Which of 8 crystals of space group R3 that contain oxygen has an elastic constant C11 of 220.1 GPa, within 5.0 GPa, is examined here with PBEsol in the unnamed plane-wave code, the elastic constant C11 being calculated for one candidate at a time.

The following table lists the candidates together with their mean nearest-neighbour distance, taken from earlier calculations.

```json
[
  {"candidate": "MgZnGe2O6", "mean nearest-neighbour distance (Å)": 1.9027},
  {"candidate": "SnSb2O6", "mean nearest-neighbour distance (Å)": 2.0392},
  {"candidate": "Y3AlO6", "mean nearest-neighbour distance (Å)": 2.0310},
  {"candidate": "La2MgHfO6", "mean nearest-neighbour distance (Å)": 2.1190},
  {"candidate": "La4Y2O9", "mean nearest-neighbour distance (Å)": 2.3256},
  {"candidate": "TiIn3O6", "mean nearest-neighbour distance (Å)": 2.0525},
  {"candidate": "LuGaO3", "mean nearest-neighbour distance (Å)": 2.0125},
  {"candidate": "Mg2TiSiO6", "mean nearest-neighbour distance (Å)": 1.8565}
]
```

Among crystals of space group R3 that contain oxygen, a larger mean nearest-neighbour distance has been found in earlier results to go mostly with a lower elastic constant C11, and the selection was guided accordingly.

A value of 370.2 GPa is found for the first candidate, Mg2TiSiO6. The result lies above the target. Accordingly, TiIn3O6, whose mean nearest-neighbour distance of 2.0525 Å is larger, is calculated next and gives 269.1 GPa. Linear estimation based on the previous two results points to a mean nearest-neighbour distance of about 2.1475 Å. Accordingly, La2MgHfO6, with 2.1190 Å, is calculated next, giving 243.7 GPa. The value is too high, and La4Y2O9, having a larger mean nearest-neighbour distance of 2.3256 Å, is therefore examined. It gives 220.4 GPa. The target of 220.1 GPa is reached within the tolerance, and the search was completed after four runs with this crystal.